We determine, with SevenNet-0 in SevenNet 0.13.0, the share of Al replaced by In at which AlP (zinc blende) attains a volume per atom of 26.50 Å³ to within 0.30 Å³. Calculations are available only at 0, 25, 50, 75 and 100 %.

At 25 %, the result is 22.12 Å³. A second point is needed, as the value is too low and its trend unknown. At 50 %, it is 23.45 Å³. The last step did not go far enough. The next run, at 75 %, gives 24.91 Å³. Moving further in the same direction, to 100 %, yields 26.43 Å³. This meets the target of 26.50 Å³ within tolerance, ending the search after four runs.